The question is at which biaxial strain in the (0001) plane the mean nearest-neighbour distance of ScAuGe (P6_3mc) reaches 2.649 Å, to within 0.002 Å. We answer it by calculation with PBEsol in the unnamed code. We should keep in mind that runs can only be made at the following settings: -1, -0.5, 0, +0.5 and +1 %.

A first run at 0 % yields 2.659 Å.

The value so far is too high. Since stretching a crystal usually moves its atoms apart, the next setting should lie on the side this indicates, and so we take −0.5 %, which gives 2.650 Å.

That lies within the tolerance of the target, so the search ends here.